For CaBe2CS (P3m1), the aim is a minimum direct gap of 2.44 eV, within 0.01 eV. The question is what biaxial strain in the (0001) plane gets there, and PBE calculations in VASP answer it. Here the choice is restricted: a run can be set up at 0, +1.2, +2.4 and +3.6 %, but nowhere else.

At 0 %, the starting point, the result is 2.17 eV. With the first run at a limit of the range and its value too low, the remaining candidates all lie on one side. Trying +1.2 % next gives 2.35 eV.

Heading the right way but not yet there, the next calculation goes on to +2.4 %. It returns 2.42 eV. The last step went the right way but not far enough, so the next run goes further, to +3.6 %. It gives 2.44 eV. That meets the target within the tolerance, so no further runs are needed.